Finding the biaxial strain in the (0001) plane at which Ba2TaBiO6 (R-3) reaches a target density

At which biaxial strain in the (0001) plane the density of Ba2TaBiO6 (R-3) comes to 7.972 g/cm³, within 0.010 g/cm³, is settled here by calculations with PBEsol in VASP. Within this work, runs are possible at -1, 0, +1 and +2 % and at no other settings.

With 0 % as the first setting, the result is 8.058 g/cm³.

It is known that stretching a crystal usually lowers its density. With the present value too high, the next run therefore uses +1 %, which yields 7.976 g/cm³. Here the tolerance is met, and the search stops after two runs in total.